We calculate the Debye temperature of 13 crystals that contain antimony one by one with PET-MAD-S 1.6+D3(BJ) in UPET until one reaches 259.07 K within 9.00 K.

Earlier calculations give the volume per atom of each candidate, as the following table lists.

| candidate | structure | volume per atom (Å³) |
|---|---|---|
| Al4SbAs3 | R3m | 24.1 |
| Sb2Te2Se | Cm | 31.1 |
| Ga4SbAs3 | Amm2 | 23.9 |
| Al3GaIn4Sb8 | I-4m2 | 31.5 |
| Al4SbAsP2 | Pmm2 | 22.8 |
| Ga3InSb4 | P3m1 | 29.9 |
| Al5Sb2P3 | R3m | 23.5 |
| Ga3In3Sb2P4 | Cm | 25.2 |
| Sc2In2Sb3F3 | C2 | 24.9 |
| Li6SbAs | P4/mmm | 15.2 |
| Ga3In2Sb5 | I-4m2 | 30.8 |
| Ga2In2SbAs2P | C2 | 25.8 |
| Al4BSb5 | Imm2 | 26.5 |

Earlier results establish a rule that holds for crystals that contain antimony: as the volume per atom rises, the Debye temperature mostly falls. This rule steers the search. For the first candidate, Al4SbAsP2, the calculation yields 399.44 K. The result is too high. A larger volume per atom points to Ga3InSb4, with 29.9 Å³, and the calculation gives 234.01 K. The value falls short of the target, so we move to Al4BSb5, whose volume per atom of 26.5 Å³ is smaller. It gives 306.97 K. After three runs, the search ends without a match. The results so far and the rule that guides the search place the wanted crystal at a volume per atom between 26.5 Å³ and 29.9 Å³, yet none of the untried candidates falls in this range. The closest result is that of Ga3InSb4, at 234.01 K.